Among 11 crystals of three elements, which one has a formation energy of -1.59 eV/atom, within 0.10 eV/atom? To answer this, we calculate the formation energy with MACE-MPA-0+D3(BJ) in MACE 0.3.16, one candidate after another.

The mean atomic mass requires no new calculation. The table shows it for every candidate.

```
candidate,structure,mean atomic mass (u)
Zr2SeS3,P3m1,59.60
Mo2SeS3,Pmn2_1,61.18
Si3Bi2O9,P6_3/m,46.16
HfSnO4,I4_1/amd,60.20
SrPbBr4,P4/nmm,102.41
Mg2Zn5O7,R3m,34.82
LuAl3O6,Cm,35.19
Al4As3P,Pmm2,45.46
GaIn3As4,Pm,89.23
ZnSnAs2,I-42d,83.48
Zr3GeO8,Amm2,39.52
```

The choice is guided by a trend. For crystals of three elements, those with a higher mean atomic mass mostly show a higher formation energy. A first calculation, for ZnSnAs2, gives a formation energy of -0.15 eV/atom. This is too high. The next candidate should have a lower mean atomic mass. We take Zr2SeS3, with a mean atomic mass of 59.60 u. It gives -1.56 eV/atom. The result matches the target of -1.59 eV/atom. This crystal is the one sought.